I looked for the pressure at which MoH3F3 (R3m) has a minimum direct gap of 2.81 eV, allowing 0.01 eV either way, and used LDA in FLEUR MaX-R8.1 for every run. I took the crystal structures as relaxed with HSE06+D3 and did not relax them again. The settings are limited to 0, 4, 8 and 12 GPa, so any run has to use one of them.

My first run was at 8 GPa. It gave 2.89 eV.

The value is too high, and one run alone does not show the direction. A second run at 0 GPa gave 2.81 eV. Since this lies within the tolerance, no further runs were needed. The search took two runs in total.